At which strain along [0001] under uniaxial stress does the c-axis lattice thermal conductivity at 300 K of SrMg2As2 (P-3m1) come to 6.4 W/(m K), within 0.1 W/(m K)? Calculations with PBEsol in VASP answer this. Runs are available only at the following settings: 0, +1.5, +3 and +4.5 %.

The first run, at 0 %, gives 6.9 W/(m K). The extreme setting used first gave a value above the target, so the search continues on one side only, with +1.5 %. The result is 6.4 W/(m K). This satisfies the tolerance, so no further runs are needed. Total: two runs.